Data on Al2AsP (Pmn2_1): strain along [010] under uniaxial stress and the resulting volume per atom

At which strain along [010] under uniaxial stress does the volume per atom of Al2AsP (Pmn2_1) come to 22.314 Å³, within 0.020 Å³? Calculations with MACE-MPA-0 in MACE are used to answer this. Calculations are available only at the following settings: -2.4, -1.2, 0, +1.2 and +2.4 %.

At 0 %, the first run yields 22.102 Å³. The next run uses +1.2 % and gives 22.204 Å³. This choice follows from the value so far being too low, since stretching a crystal usually gives it more volume.

A straight line through the last two runs reaches the target at about +2.5 %. The nearest available setting is +2.4 %, which gives 22.305 Å³. That is close enough to 22.314 Å³, and no further runs are made. In total three runs were needed.